# Locating the biaxial strain in the (001) plane at which Ti2Mo2Si3Ge (Pm) reached the desired strain normal to the plane

We sought the biaxial strain in the (001) plane at which Ti2Mo2Si3Ge (Pm) had a strain normal to the plane of 1.156 %, within 0.100 %, and answered the question with PET-OMAD-S in UPET. No settings other than -1, -0.5, +0.5 and +1 % could be used for the runs.

The search began at −0.5 %, where the value came out at 0.576 %.

Because a crystal that is stretched in a plane usually gets thinner across it, and the value up to this point was too low, −1 % was taken as the next setting. It yielded 1.178 %. This lay within the tolerance of the target, and the search ended there after two runs.